Finding the biaxial strain in the (0001) plane that gives ScAgSe2 (P-3m1) a set volume per atom

Which biaxial strain in the (0001) plane gives ScAgSe2 (P-3m1) a volume per atom of 22.123 Å³, within 0.030 Å³? Runs with rev-vdW-DF2 in CP2K 2026.2 settle it. You can run the calculation at -0.75, 0, +0.75 and +1.5 %, but at no other setting.

We start at -0.75 % and obtain 21.602 Å³. The value so far is too low. Since stretching a crystal usually gives it more volume, the next setting is +0.75 %, which gives 21.954 Å³. A straight line through the last two runs reaches the target near +1.47 %. The nearest available setting is +1.5 %, which gives 22.133 Å³. The result is close enough to 22.123 Å³, and the search ends here.

The following table gives every run described above, listed in the order of execution.

```
strain (%)  volume per atom (Å³)
-0.75                     21.602
0.75                      21.954
1.5                       22.133
```